Using LDA in the unnamed plane-wave code, we look for the uniaxial strain along z that brings the pressure of Ag (fcc) to 4.5 GPa, within 0.4 GPa. You may choose only among -3, -2.5, -2, -1.5, -1, -0.5, +0.5, +1, +1.5, +2, +2.5 and +3 %, since no other settings can be run.

The search begins with a run at +3 %, which gives -3.7 GPa. At this point the value is too low. It is known that stretching a crystal lowers the pressure in it, so the search moves to +2.5 %. The result there is -3.2 GPa. Since the last step fell short of the target, we go on to +2 %. The result is -2.6 GPa. Following a straight line through the last two points, the target should lie near -3.92 %. So the next run is at -3 %, the closest setting, and gives 4.7 GPa. That is close enough to 4.5 GPa, and no further runs are needed.